We search for the pressure that brings the minimum direct gap of ScGa3N4 (P-6m2) to 1.46 eV ± 0.01 eV. All runs use LDA in SIESTA 5.4.2. Calculations can be done at 0, 1.5, 3, 4.5 and 6 GPa only.

First run: 0 GPa, giving 1.21 eV. The first run used a setting at one end of the range. Its result was too low. Only settings on one side remain, so the next run uses 3 GPa. It gives 1.34 eV.

Drawing a straight line through the last two results gives about 5.8 GPa. At 6 GPa, the nearest setting, the result is 1.45 eV. This value is within the tolerance of the target. The search took three runs in total.